### Matching the density of TiCoGe (P-62m) to a goal through the biaxial strain in the (10-10) plane

Using MACE-MPA-0 in MACE, we look for the biaxial strain in the (10-10) plane that brings the density of TiCoGe (P-62m) to 7.15 g/cm³, with a tolerance of 0.01 g/cm³. The available settings are limited to -1, -0.5, 0, +0.5 and +1 %.

Starting at 0 %, the result is 7.21 g/cm³. Our current value is too high, and stretching a crystal usually lowers its density. The search therefore moves to +1 %, which gives 7.15 g/cm³. The result falls within the tolerance, so the search is finished after two runs.